Out of 16 crystals of space group R3m, I looked for one with a Debye temperature of 348.6 K, within 20.0 K. Each candidate was calculated in turn using MACE-MPA-0 in MACE.

The mean nearest-neighbour distance of each candidate is already known from earlier calculations and is listed in the table below.

| candidate | mean nearest-neighbour distance (Å) |
|---|---|
| Li2CdSi2Sn | 2.632 |
| ZnAlSbSe | 2.530 |
| Al2In5As5P2 | 2.562 |
| Cd4HgS5 | 2.575 |
| Si3GeSn | 2.430 |
| MoSiC2 | 1.928 |
| CoNi3Cu4 | 2.504 |
| Zn4CdO5 | 2.015 |
| TiAlCN | 2.087 |
| VSi2B | 2.193 |
| ZnAl3GaCdO8 | 1.960 |
| Ga3InSbP3 | 2.471 |
| Mg5Te4S | 2.707 |
| ZnCuO2 | 1.981 |
| CuSeCN | 1.522 |
| AlCu2Ag2 | 2.638 |

Earlier results for crystals of space group R3m show that those with a larger mean nearest-neighbour distance mostly have a lower Debye temperature, and this was used to guide the choice of candidates.

The first candidate is MoSiC2, and its Debye temperature comes out as 582.3 K. The value is above the target, so the next candidate has a larger mean nearest-neighbour distance. This is Si3GeSn (2.430 Å), which gives 340.9 K. Si3GeSn comes out at 340.9 K, which meets the target of 348.6 K, so two runs were enough.